The question is at which biaxial strain in the (111) plane the density of AlSb (zinc blende) reaches 4.26 g/cm³, within 0.01 g/cm³. We answer it with PBEsol+SOC calculations in VASP 6.6.1. Any run has to use one of -2, -1, 0, +1 and +2 %. Settings in between are not available.

Run one, at +2 %: 4.09 g/cm³. We are too low at the moment. We know that stretching a crystal usually lowers its density. That points to +1 %, which gives 4.15 g/cm³. A linear estimate through the last two runs points to about −0.8 %. We run the nearest setting, −1 %, and obtain 4.27 g/cm³. That lands within the tolerance around the target 4.26 g/cm³, and we stop.